**Finding the biaxial strain in the (0001) plane that gives MoP (WC type) a set mean nearest-neighbour distance**

At which biaxial strain in the (0001) plane does MoP (WC type) reach a mean nearest-neighbour distance of 2.4448 Å, within 0.0008 Å? PBE calculations in GPAW answer this. Runs are possible only at -2.25, -1.5, -0.75 and 0 %.

A first run at −0.75 % yields 2.4556 Å. The value is too high. Since stretching a crystal usually moves its atoms apart, the next setting is −1.5 %, which gives 2.4501 Å. A linear estimate puts the target at about −2.22 %, so −2.25 % is next and gives 2.4452 Å. The target of 2.4448 Å is met within the tolerance, and the search stops here.